# Ionisation energy among films that contain zinc

Here the target is an ionisation energy of 6.160 eV, within 0.050 eV. There are 10 films that contain zinc to choose from. We work through them one at a time with PBEsol+D3 in SIESTA.

Earlier calculations give the band gap of each candidate. They are listed below.

```
candidate,crystal structure,film,band gap (eV)
Zn2TeSe(10-10),–,"7 Å, Se at the surface",2.15
ZnF2(110),rutile,10.2 Å,3.38
MgZnSe2(11-20),R3m,8.2 Å,2.49
ZnTe(10-10),–,"7 Å, Te at the surface",1.94
ZnO(110),zinc blende,8.1 Å,1.46
Zn2CdO3(100),Cmc2_1,10.1 Å,1.05
ZnS(110),zinc blende,7.7 Å,2.81
K2Zn6O7(100),P4_2/mnm,10.8 Å,1.22
ZnHg2Te3(010),Imm2,20.6 Å,0.62
Zn3Te2Se(11-20),P3m1,6.4 Å,1.70
```

Earlier results for films that contain zinc show a pattern. Those with a larger band gap mostly have a higher ionisation energy. This guides our choice.

Zn2TeSe(10-10) comes first. Its ionisation energy is 5.799 eV. The value falls short. We choose ZnS(110) next, since its band gap, 2.81 eV, is larger. It gives 6.183 eV. This crystal meets the target of 6.160 eV. The search is complete.